## Screening crystals of two elements by maximum zone-centre phonon frequency without LO shift

To find which of 11 crystals of two elements reaches a maximum zone-centre phonon frequency without LO shift of 394.5 cm⁻¹ (within 20.0 cm⁻¹), I ran PET-OMAD-S in UPET 0.3.1 on one candidate after another.

The mean atomic mass is already known for every candidate, as listed below.

| candidate | mean atomic mass (u) |
|---|---|
| LiMg (WC type) | 16 |
| AlC (P6_3/mmc) | 19 |
| V3Cu (Cu3Au type) | 54 |
| RbAu (CsCl type) | 141 |
| SiO2 (P6_3/mmc) | 20 |
| LiIr (WC type) | 100 |
| Si7Ge (P3m1) | 34 |
| CuAg2 (I4/mcm) | 93 |
| Al3Cu (Cmmm) | 36 |
| LaPd3 (Cu3Au type) | 115 |
| LiAu3 (Cu3Au type) | 149 |

For crystals of two elements, earlier results show that those with a higher mean atomic mass mostly have a lower maximum zone-centre phonon frequency without LO shift, so I used that to guide the choice.

The first run, on CuAg2, gives 286.9 cm⁻¹. To bring the value up, V3Cu is chosen for its lower mean atomic mass (54 u). Result: 297.8 cm⁻¹. The value is too low, so Al3Cu is tried next for its lower mean atomic mass of 36 u. It gives 392.1 cm⁻¹. Al3Cu comes out at 392.1 cm⁻¹, on target. In total I needed three runs.